At which biaxial strain in the (111) plane does KF (rock salt) have a volume per atom of 20.380 Å³, within 0.050 Å³? We answer this question with PBE calculations in Quantum ESPRESSO 7.5. Our runs are limited to the settings 0, +1.2, +2.4 and +3.6 %.

We start at 0 % and obtain 19.730 Å³. The current value is too low, and stretching a crystal usually gives it more volume. The next setting is therefore +2.4 %. It returns 20.263 Å³. The direction is right but the step is too small. At +3.6 %, further along, the result is 20.508 Å³. Settings +2.4 % and +3.6 % sit next to each other, and their results enclose 20.380 Å³. Neither one is close enough, so the search ends without a match. The nearest result comes from +2.4 % (20.263 Å³). Interpolating linearly between them gives about +3.0 %.